Problem: at which strain along [110] under uniaxial stress does the transverse strain of GaAlN2 (P4/mmm) reach -0.42 %, within 0.05 %? We answer this with PET-OMat-S calculations in UPET 0.3.1. Calculations are available only at the following settings: -1.5, -0.75, +0.75 and +1.5 %.

Starting at +0.75 %, the calculation yields -0.23 %.

Recall that a crystal that is stretched in one direction usually shrinks across it. The value so far being too high, the next run takes +1.5 %, and the result is -0.44 %.

Since this result is within the tolerance of the target, no further run is needed.